Which of 11 films with (010) faces has an ionisation energy of 5.40 eV, within 0.10 eV? The ionisation energy is calculated for one candidate at a time with PBE in SIESTA 5.4.2. The structures used here had first been relaxed with PBEsol.

Earlier calculations give the band gap of each candidate:

| candidate | crystal structure | film | band gap (eV) |
|---|---|---|---|
| Ge4Te2SeS(010) | Cm | 4.0 Å | 0.62 |
| Ba2LaNbO6(010) | C2/m | 9.1 Å | 2.28 |
| SnSiO4(010) | Cmmm | 6.4 Å | 1.65 |
| AlBP2(010) | Cm | 6.6 Å | 0.87 |
| Zn2CdHgS4(010) | Cm | 3.9 Å | 2.83 |
| Ba2Bi2Se3O2(010) | C2/m | 8.3 Å | 1.54 |
| LaTaO4(010) | Cmc2_1 | 14.7 Å | 3.25 |
| Cu2SnS3(010) | Cc | 17.2 Å | 0.19 |
| LuTaO4(010) | P2/c | 10.8 Å | 4.09 |
| AlIn4Sb2P3(010) | R3m | 4.3 Å | 1.69 |
| GaInN2(010) | Pmc2_1 | 11.7 Å | 0.62 |

Previous work on films with (010) faces shows that their band gaps and ionisation energies mostly increase together, which guides the selection.

The first candidate is Ba2Bi2Se3O2(010), with an ionisation energy of 4.21 eV.

The result is below the target. We turn to Zn2CdHgS4(010), whose band gap is larger at 2.83 eV, and obtain 6.01 eV.

Based on a straight line through the last two values, the target lies at a band gap of approximately 2.39 eV. The closest candidate not yet calculated is Ba2LaNbO6(010), at 2.28 eV, and its result is 4.73 eV.

No crystal meeting the condition was found in three runs. Taken together with the guiding rule, the results narrow the wanted band gap to the interval between 2.28 eV and 2.83 eV. The untried candidates all lie outside it, so the search ends. The closest value obtained was 6.01 eV, for Zn2CdHgS4(010).